Here the target is a band gap of 0.378 eV for Ga3In3As5P (Pmm2), within 0.005 eV, and the quantity we vary is the strain along [001] under uniaxial stress. Calculations are done with r2SCAN in VASP 6.6.1. Keep in mind that calculations are available only at -0.75, 0, +0.75 and +1.5 %, so the answer has to be one of these settings.

Starting at 0 %, we find 0.443 eV. Too high. To learn which direction helps, we make a second run at +1.5 % and obtain 0.378 eV. This meets the target of 0.378 eV within the tolerance, so no further runs are needed.